A crystal with a target elastic constant C33 among crystals that contain potassium

An elastic constant C33 of 123.96 GPa, within 10.00 GPa, is the target. The 15 candidates are crystals that contain potassium, and each is calculated individually with MACE-MPA-0 in MACE. Earlier calculations give the formation energy of every candidate. These values are collected in the table below.

| candidate | structure | formation energy (eV/atom) |
|---|---|---|
| Cs2K3NaTeO2 | P-4m2 | -1.062 |
| K3ICl2 | P-6m2 | -1.863 |
| KAgO | R3m | -0.558 |
| KLiBi2O6 | R3 | -1.253 |
| KNaTaNbO6 | R3 | -2.685 |
| K2TaBiO6 | P4/mmm | -2.005 |
| KPbAs | P6_3/mmc | -0.187 |
| KRu2BiO6 | P4/mmm | -1.207 |
| Cs2K3AgTeO2 | P-4m2 | -1.031 |
| KLaHf2O6 | P4/mmm | -3.452 |
| KAlGeO4 | P6_3 | -2.427 |
| K5Sr2Bi3 | I4/mmm | -0.527 |
| RbKCu2O3 | R-3m | -0.904 |
| KCeTiO4 | P4/nmm | -3.091 |
| KLaZnH6 | P3m1 | -0.316 |

The choice of candidates rests on earlier results for crystals that contain potassium. In these, the elastic constant C33 is mostly lower where the formation energy is higher.

1. The first candidate is KLiBi2O6. Its elastic constant C33 comes out as 106.25 GPa.
2. A result that is too low calls for a lower formation energy. The candidate K3ICl2 has -1.863 eV/atom. It yields 36.54 GPa.
3. With K3ICl2, the search moved away from the target despite the rule of thumb. The formation energy is only part of the picture. Since the result is too low, KNaTaNbO6 is chosen next for its lower formation energy of -2.685 eV/atom. It yields 72.32 GPa.
4. Being below the target, this calls for a candidate with a lower formation energy. KCeTiO4, at -3.091 eV/atom, gives 117.31 GPa.

This crystal is therefore the one that was sought.